### Matching a target defect formation energy within carbon vacancies

Task: among 12 carbon vacancies, find one with a defect formation energy of 1.415 eV, within 0.100 eV. Method: PET-OMAD-S. Program: UPET. One candidate per run.

For each candidate, earlier calculations provide the maximum shift of a host atom. These values are listed below.

| candidate | crystal structure | defect | max. shift of a host atom (Å) |
|---|---|---|---|
| Si4GeSn2C5 | Cm | C vacancy (site 4 of 5), cell of 35 atoms | 0.95 |
| Si3GeSnC3 | P3m1 | C vacancy (site 2 of 3), cell of 31 atoms | 1.27 |
| ScTaC2 | P6_3/mmc | C vacancy, cell of 31 atoms | 0.23 |
| Ti2CO | R-3m | C vacancy, cell of 27 atoms | 0.06 |
| MoSiC2 | P-4m2 | C vacancy, cell of 31 atoms | 0.29 |
| TiNbC2 | R-3m | C vacancy, cell of 27 atoms | 0.10 |
| NbSiC2 | R3m | C vacancy (3-fold site), cell of 27 atoms | 0.33 |
| Ta6C2N | P312 | C vacancy (site 1 of 2), cell of 26 atoms | 0.02 |
| Si9GeC4 | Cm | C vacancy (site 4 of 4), cell of 41 atoms | 1.42 |
| Ti2InC | P6_3/mmc | C vacancy, cell of 31 atoms | 0.06 |
| TaSi3Ge2C2 | Pm | C vacancy (3-fold site), cell of 31 atoms | 0.24 |
| Si2GeSnC2 | P3m1 | C vacancy (next to 4 Si), cell of 23 atoms | 1.32 |

For carbon vacancies, earlier results link maximum shift of a host atom and defect formation energy. A larger maximum shift of a host atom mostly comes with a lower defect formation energy. The choice below follows this.

1. First candidate: the C vacancy in Si3GeSnC3. Its defect formation energy comes out at −0.589 eV.
2. The last result is too low, so the search moves to a smaller maximum shift of a host atom. The C vacancy in NbSiC2 (0.33 Å) gives 1.381 eV.

This crystal is the one sought. The search ends.